### Finding the strain along [001] under uniaxial stress that gives Al2In4SbP5 (Pm) a chosen mean nearest-neighbour distance

The goal here is to find the strain along [001] under uniaxial stress at which Al2In4SbP5 (Pm) has a mean nearest-neighbour distance of 2.449 Å, within 0.001 Å. We answer this with PET-OMAD-S, using UPET 0.3.1. You may choose only among -4.5, -3, -1.5 and 0 %, since no other settings can be run.

We start at -1.5 %. This gives 2.457 Å. We know that stretching a crystal usually moves its atoms apart. With the current value too high, this points to -4.5 % as the next setting, which gives 2.441 Å. If we draw a straight line through the last two results, it meets the target at roughly -3.0 %. We use the closest setting, -3 %, and obtain 2.448 Å. That is close enough to 2.449 Å, and no further runs are needed.